The search described here concerns the biaxial strain in the (0001) plane at which the in-plane stress of NaS (P-62m) attains 1.183 GPa, allowing a deviation of 0.100 GPa. It relies on calculations with PBE, run in GPAW. Only the settings -2, -1, +1 and +2 % are accessible to calculation.

An initial calculation at -2 % yields -1.417 GPa.

The result so far is too low. The relation that more stretching needs more tensile stress determines the side on which the search continues, and the calculation at -1 % yields -0.687 GPa.

A straight line fitted to the last two values meets the target at approximately +1.6 %. The run at +2 %, the setting closest to this estimate, returns 1.246 GPa.

The result is therefore close enough to the target of 1.183 GPa, and the search ends after three runs.

The following table summarizes all runs in the order in which they were performed.

```
strain (%),in-plane stress (GPa)
-2,-1.417
-1,-0.687
2,1.246
```